Calculations with rev-vdW-DF2 in VASP determine at which biaxial strain in the (0001) plane the density of WMoTe2Se2 (P3m1) reaches 8.197 g/cm³ within 0.030 g/cm³. Computations were restricted to -1.5, 0, +1.5 and +3 %.

We start at 0 %, which gives 8.369 g/cm³.

The current value is too high, and stretching a crystal usually lowers its density. Accordingly, +3 % is tried next and yields 8.002 g/cm³.

A straight line through the last two runs reaches the target at about +1.4 %. The nearest available setting, +1.5 %, gives 8.183 g/cm³.

This meets the target within tolerance, which ends the search.